**Minimum direct gap of SiO2 (P6_222) as a function of pressure**

This search looks for the pressure that gives SiO2 (P6_222) a minimum direct gap of 6.767 eV, with a tolerance of 0.020 eV. All runs use PBE in CP2K 2026.2. The available settings are limited to 0, 2, 4 and 6 GPa.

A first calculation at 4 GPa yields 6.899 eV. This is too high, and one run does not show which way to go. A second run at 6 GPa gives 6.997 eV. A straight line through the last two runs reaches the target at about 1.3 GPa. The nearest available setting, 2 GPa, gives 6.778 eV. This meets the target of 6.767 eV within the tolerance, and the search stops after three runs.